At what pressure does the volume per atom of K2WO4 (C2/m) reach 16.7 Å³, within 0.2 Å³? Calculations with PBEsol in VASP answer this. Runs are available only at 0, 3, 6, 9 and 12 GPa.

First run: 18.2 Å³ at 0 GPa. The last result was too high. The choice of the next setting follows from the fact that pressure lowers the volume per atom. That setting is 3 GPa. It yields 16.8 Å³. This lies close enough to the target of 16.7 Å³. The search stops after two runs.